The aim is to find the share of Sb replaced by P at which the volume per atom of Sr5Sb3O12 (P-1) reaches 14.48 Å³, to within 0.10 Å³. This is answered with PBE calculations in VASP. The set of permitted settings is limited to 0, 33.3, 66.7 and 100 %, and any run must use one of these.

The search begins at 33.3 %, where the value is 14.12 Å³. Too low so far. A second run, needed to establish the direction, is made at 0 % and returns 14.81 Å³. Linear interpolation between the results for 0 % and 33.3 % reaches the target of 14.48 Å³ at about 16 %, which is not an available setting. Neither neighbour lies within tolerance, and the nearer result is that of 0 %, at 14.81 Å³.